Finding the strain along [0001] under uniaxial stress at which AlGaO3 (R32) reaches a target band gap

Using GPAW with HSE06@PBE, runs at several settings were made to find the strain along [0001] under uniaxial stress at which the band gap of AlGaO3 (R32) is 5.411 eV, within 0.010 eV. The crystal structures used here had already been relaxed with PBE before these calculations were carried out. Only the settings 0, +1.2, +2.4 and +3.6 % were available for the runs.

A first run was made at 0 % and gave 5.476 eV. Run one used an end setting and came out too high. That leaves settings on one side only. Next is +1.2 %, which gives 5.416 eV. As this falls within the allowed deviation from 5.411 eV, the search stopped here, having taken two runs in total.